This search covers 14 films that contain oxygen. The goal is an electron affinity of 1.8 eV, within 0.2 eV. Candidates are calculated one at a time with r2SCAN+rVV10 in VASP. Structure relaxation was done separately, with PBE.

Previous calculations provide the band gap for all candidates. They are listed in the following table.

\begin{tabular}{lrrr}
\hline
candidate & crystal structure & film & band gap (eV) \\
\hline
AlHO2(110) & Pnma & 6.9 Å & 3.725 \\
Si2SO3(001) & – & 7 Å, S at the surface & 3.303 \\
Hf2SeO3(100) & – & 10 Å, Se at the surface & 0.586 \\
Ba2SnO4(001) & I4/mmm & 20.2 Å & 2.787 \\
GeSnO4(010) & Cmmm & 6.6 Å & 1.650 \\
LiPbIO(010) & C2/m & 8.1 Å & 3.069 \\
ZrGeO4(100) & I-4m2 & 7.7 Å & 3.207 \\
In2O3(0001) & R-3c & 12.3 Å & 1.671 \\
Si2SeO3(001) & – & 7 Å, Se at the surface & 2.807 \\
Sr2ZrHfO6(001) & P2\_1/c & 11.7 Å & 4.139 \\
Sr2MgB2O6(100) & C2/m & 12.0 Å & 3.899 \\
Cu2O(111) & Pn-3m & 12.5 Å & 0.601 \\
Ti2SO3(100) & – & 9 Å, S at the surface & 0.351 \\
MgSiO3(0001) & R-3 & 9.1 Å & 4.696 \\
\hline
\end{tabular}

The choice is guided by earlier results for films that contain oxygen. In those, the band gap and the electron affinity mostly move in opposite directions. A larger band gap therefore points to a smaller electron affinity.

We begin with GeSnO4(010), which gives 6.4 eV.

We are above the target. Next is MgSiO3(0001), with a larger band gap of 4.696 eV. Its result is 0.8 eV.

By a straight line through the last two results, we need a band gap of about 4.152 eV. Sr2ZrHfO6(001) has 4.139 eV, the nearest value left. Its result is 1.9 eV.

The value agrees with 1.8 eV within the tolerance. So this crystal is the one we wanted.